Selecting from crystals that contain carbon by estimated Vickers hardness

Given 13 crystals that contain carbon, we look for one whose estimated Vickers hardness equals 8.5 GPa within 0.8 GPa, calculating candidates one by one with PET-OMat-S in UPET.

Values of bulk modulus for the candidates, known from earlier calculations, are given in the table.

| candidate | bulk modulus (GPa) |
|---|---|
| SiGe2Sn3C2 (Cmm2) | 71.49 |
| Si4Ge4SnC (R3m) | 70.63 |
| Si5SnC6 (R3) | 190.17 |
| Si6Ge3Sn2C (Cm) | 71.72 |
| Si5GeSnC5 (P3) | 158.49 |
| Si3GeSnC3 (Pm) | 131.89 |
| Ge12SnC3 (Pm) | 72.04 |
| Si3SnC4 (P-43m) | 179.53 |
| Si7Ge2SnC2 (Cm) | 90.46 |
| Si4GeC5 (P3m1) | 199.83 |
| Si4GeC5 (R3m) | 199.33 |
| Si4GeC5 (I-4) | 197.30 |
| Ge2Sn5C3 (Imm2) | 75.32 |

Among crystals that contain carbon, a higher bulk modulus mostly goes with a higher estimated Vickers hardness, according to earlier results. The search uses this rule.

Start with Si3SnC4. The result is 22.6 GPa.

The result exceeds the target. We therefore choose Si7Ge2SnC2, whose bulk modulus is lower (90.46 GPa), and obtain 8.2 GPa.

This crystal is the one sought, and the search ends.